# The density of Ga2SbAs (P-4m2) as a function of biaxial strain in the (001) plane

We want to find the biaxial strain in the (001) plane at which Ga2SbAs (P-4m2) has a density of 5.18 g/cm³, to within 0.01 g/cm³. The calculations use PBE in the unnamed code. Calculations can be done at -0.5, 0, +0.5 and +1 % and at no other settings.

We start at 0 % and get 5.21 g/cm³. The current value is too high. From physics, stretching a crystal usually lowers its density, so the search moves on to +0.5 %. The result is 5.18 g/cm³. That meets the target, so we stop after two runs.